At what pressure does the volume per atom of Cu3Pt (Cu3Au type) reach 12.203 Å³, to within 0.030 Å³? We answer this with calculations using MEAM in LAMMPS. The choice is restricted to 0, 2.5, 5 and 7.5 GPa, since these are the only settings at which a run can be made.

The search opens with a run at 2.5 GPa, which gives 12.526 Å³. So far the value is too high. Physics gives a clear hint here: pressure lowers the volume per atom. Following that hint, we move to 7.5 GPa and obtain 12.188 Å³. That is close enough to the target of 12.203 Å³, so we stop.